One candidate at a time, LDA calculations in Quantum ESPRESSO 7.5 give the bulk modulus of 10 crystals that contain scandium, until one reaches 179 GPa within 4 GPa. From earlier calculations, the candidates have the following mean nearest-neighbour distances.

```
candidate             mean nearest-neighbour distance (Å)
ScPb3S4 (Pm-3m)                                     2.848
Sc3AuN (Pm-3m)                                      2.330
ScGaCu2O4 (P-3m1)                                   1.860
Sc4CuAg3 (Im-3m)                                    2.858
ScGaPd2 (Heusler)                                   2.697
ScN (P6_3/mmc)                                      2.113
ScN (zinc blende)                                   2.078
Ba2ScGaO4F2 (I4/mmm)                                2.147
YSc2InN4 (Pmm2)                                     2.238
ScZr2B6 (R-3m)                                      2.031
```

The choice is guided by earlier results for crystals that contain scandium: where the mean nearest-neighbour distance is larger, the bulk modulus is mostly lower.

The first candidate is Ba2ScGaO4F2, with a bulk modulus of 146 GPa.

To raise the result, ScZr2B6 is chosen for its smaller mean nearest-neighbour distance of 2.031 Å. It gives 245 GPa.

The last two results, joined by a straight line, point to a mean nearest-neighbour distance of about 2.108 Å. The nearest candidate left is ScN (P6_3/mmc) (2.113 Å), which gives 178 GPa.

This crystal satisfies the target within tolerance and is the one sought.